### Searching crystals of space group P-4m2 for a target bulk modulus

In this exercise, the bulk modulus of 10 crystals of space group P-4m2 is calculated one candidate at a time, using PBE in VASP, until one comes within 5 GPa of 258 GPa. Earlier calculations have already provided the volume per atom for all the candidates, which are listed here.

| candidate | volume per atom (Å³) |
|---|---|
| Al2SbP | 25.2 |
| GaBP2 | 15.9 |
| ZnBeS2 | 17.2 |
| ZnHgTeS | 28.0 |
| TiSiC2 | 11.9 |
| AlBP2 | 16.0 |
| AlBN2 | 8.2 |
| AlGaIn2As4 | 26.5 |
| InBP2 | 18.1 |
| Si3Sn | 23.9 |

To guide the choice, we rely on earlier results for crystals of space group P-4m2: where the volume per atom is larger, the bulk modulus is mostly lower.

1. Our first candidate, ZnHgTeS, gives 46 GPa.
2. To bring the value up, we pick a crystal with a smaller volume per atom: AlBN2, at 8.2 Å³. This gives 258 GPa.

That matches the target of 258 GPa within the tolerance, and the search is complete after two runs.